Share of Be replaced by Ru as a control on the lattice parameter a of TiBe (CsCl type)

The target is a lattice parameter a of 3.00 Å for TiBe (CsCl type), within 0.01 Å. We calculate with PBEsol in VASP 6.6.1 to locate the share of Be replaced by Ru that gives it. Runs are available at 0, 25, 50, 75 and 100 % and at no other setting.

We start at 75 % and obtain 3.02 Å. Since the value exceeds the target and one run gives no direction, we add a run at 100 %. It returns 3.04 Å. A straight line through the last two runs reaches the target at about 50 %. The nearest available setting, 50 %, gives 3.00 Å. This is within the tolerance, so the search ends.